# MnCl2 (R-3m): setting the band gap by biaxial strain in the (001) plane

The task: find the biaxial strain in the (001) plane at which the band gap of MnCl2 (R-3m) comes to 4.80 eV, within 0.01 eV. The runs use HSE06 in the unnamed code. Before these calculations, the crystal structures had been relaxed with another method, rVV10. Only a limited set of settings is available. It consists of -3.6, -2.4, -1.2 and 0 %.

The first run, at 0 %, gives 4.95 eV.

Because the first run sat at the end of the range and came out too high, only one side can be searched. -2.4 % is tried next. It yields 4.80 eV. The result matches 4.80 eV within the tolerance. We stop here.